Which of 11 crystals that contain indium has a volume per atom of 24.2 Å³, to within 0.2 Å³? We calculate the volume per atom with GFN1-xTB in tblite 0.8.0, one candidate at a time. As a guide, the following table lists the mean atomic mass of each candidate, which is known beforehand.

| candidate | structure | mean atomic mass (u) |
|---|---|---|
| AlInAsP | Pmm2 | 61.9 |
| AlGa3In2As3P3 | Cm | 65.3 |
| In3As2P | Imm2 | 87.5 |
| Al2In2AsP3 | Fmm2 | 56.4 |
| Ga5InAs3P3 | Cm | 65.1 |
| AlGaIn4As6 | P3m1 | 83.8 |
| In6As3P2N | P31m | 82.5 |
| Al2InAs3 | P3m1 | 65.6 |
| GaIn3BN5 | R3m | 49.5 |
| AlIn6P7 | R3m | 66.6 |
| In3AsP2 | Pm | 80.2 |

Earlier results for crystals that contain indium show that those with a higher mean atomic mass mostly have a larger volume per atom. This guides the choice of the next candidate. For the first candidate, Al2In2AsP3, the calculation gives 23.7 Å³. The value is below the target, so we turn to a crystal with a higher mean atomic mass. For AlInAsP, at 61.9 u, the result is 24.3 Å³. This is the crystal we were looking for, and the search ends here.